This search determines the strain along [110] under uniaxial stress that brings the volume per atom of ZrHfN2F2 (P-4m2) to 11.83 Å³, within 0.01 Å³. Calculations use PBE and are performed in GPAW. Runs are available only at the following settings: 0, +1, +2 and +3 %.

The first run is made at 0 % and gives 11.59 Å³.

Because stretching a crystal usually gives it more volume, and the value obtained so far is too low, the search moves to +2 %. This run gives 11.75 Å³.

Assuming a linear dependence between the last two runs gives +3.0 %. The closest setting available, +3 %, yields 11.82 Å³.

The search is terminated: the tolerance is satisfied after three runs.